Here is how I found the biaxial strain in the (111) plane at which SrTe (rock salt) has a density of 4.58 g/cm³, to within 0.01 g/cm³. All runs were done with PET-OMat-S in UPET. Runs are possible only at 0, +1.2, +2.4 and +3.6 %, so that is the set of settings to choose from.

I started at 0 % and got 4.70 g/cm³. Since the value was too high and stretching a crystal usually lowers its density, the sensible next step was +2.4 %. It gave 4.58 g/cm³. Since this lies within the tolerance, the search was complete after two runs.